## Matching a target substitution energy across antimony-doped crystals that contain sulfur

This page follows a search among 10 antimony-doped crystals that contain sulfur for a substitution energy of 3.26 eV, within 0.10 eV. Each candidate gets its own PET-OMat-S calculation in UPET.

We start from the change in volume per atom of each candidate, which earlier calculations provide. These values appear in the table below.

| candidate | crystal structure | defect | change in volume (%) |
|---|---|---|---|
| Zn3CdSO3 | Pm | Sb-doped, +1.5% biaxial strain in the (001) plane, cell of 32 atoms | 1.033 |
| AlInHgSe2S2 | C2 | Sb-doped, cell of 35 atoms | 0.577 |
| HfS2 | I4_1/amd | Sb-doped, cell of 24 atoms | 1.511 |
| Cd4TeSeS2 | Pmm2 | Sb-doped, cell of 32 atoms | 1.579 |
| Sn2SeS3 | Ima2 | Sb-doped, cell of 24 atoms | 1.372 |
| MgPbSeS | R3m | Sb-doped, cell of 28 atoms | 2.487 |
| RbLiS | P4/nmm | Sb-doped, cell of 24 atoms | 5.835 |
| Mg4TeS3 | Pm | Sb-doped, cell of 32 atoms | −0.011 |
| Ni3Sn2S2 | R-3m | Sb-doped, cell of 28 atoms | 0.027 |
| Ag4SeS | Amm2 | Sb-doped, cell of 24 atoms | 1.727 |

For antimony-doped crystals that contain sulfur, earlier results link a larger change in volume per atom to a higher substitution energy in most cases, and we pick candidates accordingly.

1. Our first calculation, for Sb-doped MgPbSeS, yields 2.31 eV.
2. The value falls short, and Sb-doped RbLiS (change in volume per atom 5.835 %, which is larger) comes next, giving 3.24 eV.

This crystal meets the target of 3.26 eV, so the search ends after two runs.